# The biaxial strain in the (001) plane needed for a given minimum direct gap of Si5Sn (I-4m2)

The question here is at which biaxial strain in the (001) plane the minimum direct gap of Si5Sn (I-4m2) reaches 0.445 eV, within 0.010 eV. Calculations with r2SCAN in VASP 6.6.1 answer it. Since the calculations can only be done at -3, -1.5, 0, +1.5 and +3 %, the question really comes down to which of these settings gets closest.

A first run at +1.5 % gives 0.426 eV. That lies below the target, and from one run there is no way to know the right direction. So I checked 0 %, and it gives 0.476 eV. The search ends without a match. The target of 0.445 eV falls between the results for the neighbouring settings 0 % and +1.5 %, and both miss it by more than the tolerance. +1.5 % comes closest, with 0.426 eV. Interpolating linearly, the target would be reached at roughly +0.9 %.